# The volume per atom of NbRh3 (Cu3Au type) as a function of biaxial strain in the (111) plane

The task is to find the biaxial strain in the (111) plane at which NbRh3 (Cu3Au type) has a volume per atom of 13.914 Å³, to within 0.040 Å³. Calculations with HSE06, run in the unnamed code, are used for this. The admissible settings are -3, -2, -1 and 0 %, and no values between them are computed.

A first calculation at -1 % gives 14.001 Å³. Result so far: too high. Physical basis for the next step: stretching a crystal usually gives it more volume. Next setting: -2 %, giving 13.793 Å³. Results for the neighbouring settings -2 % and -1 % enclose the target of 13.914 Å³, but no available setting lies within the tolerance. The best result is that of -1 %: 14.001 Å³. A linear estimate places the target at about -1.4 %.